Which of 10 crystals that contain tellurium has an elastic constant C13 of 46 GPa, within 1 GPa? We answer this by calculating the elastic constant C13 of one candidate after another with Stillinger-Weber in LAMMPS.

Values of volume per atom for all candidates, known from earlier calculations, are collected in the table below.

| candidate | structure | volume per atom (Å³) |
|---|---|---|
| Cd5Te2S3 | I-4m2 | 28.21 |
| Zn5Te2SeS2 | I-4m2 | 24.00 |
| ZnHg7Te5Se3 | R3m | 30.85 |
| Cd6TeS5 | P31m | 26.19 |
| Hg8Te4Se3S | P3m1 | 30.38 |
| Zn6Te5Se | P31m | 27.34 |
| ZnCd4Te4Se | R3m | 31.47 |
| Zn4TeSeS2 | P-4m2 | 22.97 |
| ZnHg5Te6 | P31m | 32.76 |
| Hg6TeS5 | P31m | 26.36 |

The choice of candidates follows a trend from earlier results for crystals that contain tellurium: a larger volume per atom mostly comes with a lower elastic constant C13.

For Zn4TeSeS2, the first candidate, the elastic constant C13 comes out as 70 GPa.

This is above the target, so a crystal with a larger volume per atom is next: Cd5Te2S3, with 28.21 Å³. It gives 38 GPa.

From the last two results, a linear estimate suggests a volume per atom of about 26.90 Å³. Among the remaining crystals, Zn6Te5Se (27.34 Å³) is closest, and its value is 40 GPa.

A straight line through the two most recent results meets the target at a volume per atom near 24.73 Å³. The nearest remaining candidate, Zn5Te2SeS2 with 24.00 Å³, gives 66 GPa.

Drawing a straight line through the last two points gives a volume per atom of about 26.57 Å³ for the target. Hg6TeS5, with 26.36 Å³, is the nearest of those left and gives 45 GPa.

It is the crystal that was looked for, and the search ends here.